Among 10 crystals that contain niobium, one with an onset of strong absorption of 3.06 eV within 0.06 eV is sought. Each candidate is calculated separately using r2SCAN in VASP 6.6.1.

The following table gives the minimum direct gap of every candidate. These values come from earlier calculations.

| candidate | minimum direct gap (eV) |
|---|---|
| LiNbO3 (P4mm) | 3.1 |
| Li3NbO4 (I-43m) | 4.5 |
| TaNbAl2O8 (P2) | 4.0 |
| Sc2TaNbO8 (P2) | 4.2 |
| CaNbVO6 (Cm) | 2.9 |
| NaNbO3 (P4mm) | 3.1 |
| TaNbIn2O8 (P2) | 4.1 |
| K2TaNbO6 (R3m) | 2.6 |
| Rb2KNb3O9 (P3m1) | 3.1 |
| AgNbO3 (P4mm) | 2.1 |

For crystals that contain niobium, earlier results indicate that the onset of strong absorption is mostly higher when the minimum direct gap is larger. This rule guided the next choice.

1. Starting with Sc2TaNbO8, the calculated onset of strong absorption is 4.49 eV.
2. Since the value is too high, the next candidate should have a smaller minimum direct gap. K2TaNbO6 (2.6 eV) is chosen and gives 3.50 eV.
3. Because the result is too high, AgNbO3 is calculated next, as its minimum direct gap of 2.1 eV is smaller. It gives 3.05 eV.

This crystal is therefore the one that was looked for.